We want the band gap of MoSeS (R3m) to come to 0.83 eV, within 0.08 eV, by changing the number of layers. Calculations with optB86b-vdW in VASP show when it does. All structures had first been relaxed with a separate method, PBE+D3(BJ). Keep in mind that runs can be done at 1, 2, 3 and 5 layers and nowhere in between.

We start at 1 layer and get 1.68 eV. The first result, taken at an end of the range, was too high. That leaves settings on one side only, so we go on with 3 layers, which yields 0.15 eV. The target lies between the results at 1 layer and 3 layers, so we try 2 layers, which lies between them. It gives 0.83 eV. This is within the tolerance, so the search stops here.